The ionisation energy of 9 sheets that contain bismuth is calculated one by one with PBE+D3(BJ) in GPAW 26.7.0 with local orbitals until one comes within 0.020 eV of 5.314 eV.

The table below collects the band gap of the candidates, as found in earlier calculations.

| candidate | form | band gap (eV) |
|---|---|---|
| BiSbTe2Se | 2 layers | 0.5 |
| BiSbTe3 | parallel, Te over Te | 0.7 |
| BiSbTeSe2 | 3 layers | 0.5 |
| BiSb3Te2Se4 | single layer | 0.9 |
| Bi4Sb2Te9 | 2 layers | 0.5 |
| BiSb3Te6 | single layer | 0.9 |
| BiSb3Te4Se2 | single layer | 0.8 |
| Bi4TeSe5 | 2 layers | 0.6 |
| Bi2TeSe2 | single layer | 1.2 |

The search is guided by earlier results for sheets that contain bismuth, in which those with a larger band gap mostly also have a higher ionisation energy.

The search starts with BiSbTeSe2, which gives an ionisation energy of 4.992 eV.

The result is too low. Turning to a larger band gap, the next candidate is BiSbTe3 (0.7 eV), which gives 4.728 eV.

With BiSbTe3, the result moved in the wrong direction, so the band gap does not fully determine the outcome. The search continues from here. With the value too low, a candidate with a larger band gap follows. Bi2TeSe2, whose band gap is 1.2 eV, gives 5.675 eV.

The result lies above the target. The next candidate therefore has a smaller band gap: BiSb3Te2Se4, at 0.9 eV, which gives 5.329 eV.

This crystal is the one that was looked for, and the search ends after four runs.